To identify which of 10 crystals of space group R3m that contain selenium has a longitudinal speed of sound of 3.887 km/s within 0.090 km/s, we compute the longitudinal speed of sound of individual candidates sequentially with PET-OMat-S in UPET 0.3.1. The following table gives the known mean atomic mass for all candidates.

```
candidate   mean atomic mass (u)
KCrSeS                     50.53
LiCrSeS                    42.49
Cd3Hg2SeS4                 94.56
Hg7Te5Se2                 157.15
NbCu3Se3S                  69.06
Mg7Te5Se2                  69.01
Lu3AsSe3                  119.53
Hg2TeSe                   151.94
NaSbSeS                    63.95
NaCrSeS                    46.50
```

For crystals of space group R3m that contain selenium, prior data suggest that the mean atomic mass and the longitudinal speed of sound move in opposite directions: a higher mean atomic mass mostly coincides with a lower longitudinal speed of sound. This relation is used to guide the search.

The first candidate is KCrSeS, with a calculated longitudinal speed of sound of 4.864 km/s. The value lies above the target. The next candidate, Cd3Hg2SeS4, has a higher mean atomic mass of 94.56 u and gives 3.514 km/s. From a straight line through the last two results, a mean atomic mass of about 82.39 u is expected to meet the target. The remaining candidate nearest to this is NbCu3Se3S, at 69.06 u, giving 3.614 km/s. With the result too low, NaSbSeS is selected for its lower mean atomic mass (63.95 u). Its calculated value is 3.930 km/s. This identifies the crystal sought, and no further candidates need to be examined.